## Finding the biaxial strain in the (0001) plane that gives Ti2SnC (P6_3/mmc) the wanted density

The question here is at which biaxial strain in the (0001) plane the density of Ti2SnC (P6_3/mmc) reaches 6.47 g/cm³, within 0.01 g/cm³. I answer it with calculations using PBEsol in the unnamed code. The calculations can be set up at -0.8, 0, +0.8 and +1.6 %, and at no other settings.

At +1.6 % the result is 6.32 g/cm³.
So far the result is too low. It is known that stretching a crystal usually lowers its density. That points to 0 % as the next setting, and it gives 6.46 g/cm³.
This meets the target of 6.47 g/cm³ within the tolerance, which ends the search.